This section follows a search for the thickness of a film with (11-20) faces that gives MgZnO2 (P3m1) an electron affinity of 3.062 eV, within 0.009 eV, the electron affinity being calculated with HSE06 in VASP 6.6.1. All structures had first been relaxed with PBEsol, and the present calculations were carried out on these relaxed structures. It should be kept in mind that the available settings are restricted to 4.9, 6.5, 8.2 and 9.8 Å, and no calculation can be performed between or beyond them.

A first calculation at 9.8 Å yields 3.143 eV. The search began at an end of the available settings, where the result proved too high. With every remaining option on the opposite side, the natural next step was 6.5 Å, and it produced 3.059 eV. The result falls within the tolerance of the target, and the search is complete after two runs.